At which biaxial strain in the (010) plane does the volume per atom of Na2LiNi3O6 (P-1) come to 9.33 Å³, within 0.02 Å³? This is determined with PBEsol in the unnamed plane-wave code. Calculations are available only at -4.5, -3, -1.5 and 0 %.

At -1.5 %, the first run yields 9.17 Å³. As stretching a crystal usually gives it more volume and the result so far is too low, the search moves to 0 %, giving 9.33 Å³. The target of 9.33 Å³ is thus met within tolerance, after two runs.